Which of 14 crystals that contain bismuth has a minimum direct gap of 2.42 eV, within 0.08 eV? The minimum direct gap is calculated for one candidate at a time with MS2 in GPAW 26.7.0. Before these calculations, the structures had been relaxed with PBEsol, which is a different method.

We already know the mean atomic mass of each candidate. These values are listed here.

```
candidate,structure,mean atomic mass (u)
SrBi2O6,P-31m,66.84
K2BiSbS4,C2/m,67.15
ScNiBi,half-Heusler,104.21
Cs3Bi,Fm-3m,151.93
Rb3Bi,Fm-3m,116.35
NaBiTeSe,P3m1,109.64
YNiBi,half-Heusler,118.86
Li3Bi,Fm-3m,57.45
Al4BiSbP2,Pmm2,62.58
AlBiO3,P4mm,56.79
TlBiTe2,R-3m,167.14
AlBiO3,cubic perovskite,56.79
K3Bi,Fm-3m,81.57
KTi2BiO6,P4/mmm,43.98
```

The choice is guided by earlier results for crystals that contain bismuth. In these, the crystals with a higher mean atomic mass mostly have a smaller minimum direct gap.

1. Starting with Cs3Bi, we obtain 1.26 eV.
2. To raise the result, we choose a lower mean atomic mass. The candidate K3Bi (81.57 u) gives 0.54 eV.
3. Here the rule of thumb fails. The result for K3Bi moved away from the target, so the mean atomic mass is not the whole story. We keep searching. To raise the result, we choose a lower mean atomic mass. The candidate KTi2BiO6 (43.98 u) gives 2.48 eV.

This crystal meets the target of 2.42 eV within the tolerance. The search ends here, after three runs.